Calculations with CP2K 2026.2 at the LDA level are applied to 13 crystals that contain manganese, one at a time, to find a crystal whose formation energy is −0.448 eV/atom within 0.090 eV/atom. For all candidates the mean atomic mass is available in advance, as the following table shows.

```
candidate            structure  mean atomic mass (u)
MnZnTe2                   Pnnm                    94
MnSe                 NiAs type                    67
MnSbTe3                   C2/m                   112
Mn2SbBr                    R3m                    78
Mn3Fe               Cu3Au type                    55
MnZnTe2                     Cm                    94
MnBiSbTe4                  R3m                   128
Mn2BiSbSe4I2                Cm                   101
MnInF4                   P-43m                    41
MnSb2F12                   P-1                    35
RbMnF3        cubic perovskite                    39
MnCoSn                P6_3/mmc                    78
MgMnSeS                   Pmm2                    48
```

Since earlier results for crystals that contain manganese show that those with a higher mean atomic mass mostly have a higher formation energy, the mean atomic mass of each candidate offered a guide to where its formation energy would lie. The first candidate is MnZnTe2 (Cm), whose formation energy comes out as −0.171 eV/atom. The value lies above the target, which points to a candidate whose mean atomic mass is lower. For Mn2SbBr, with 78 u, the result is 0.037 eV/atom. With Mn2SbBr the search moves away from the target, which indicates that the mean atomic mass alone does not decide the outcome. Because the last value is too high, MnSe is chosen next for its lower mean atomic mass of 67 u, yielding −0.403 eV/atom. This value matches the target of −0.448 eV/atom within the tolerance, so this crystal is the one sought.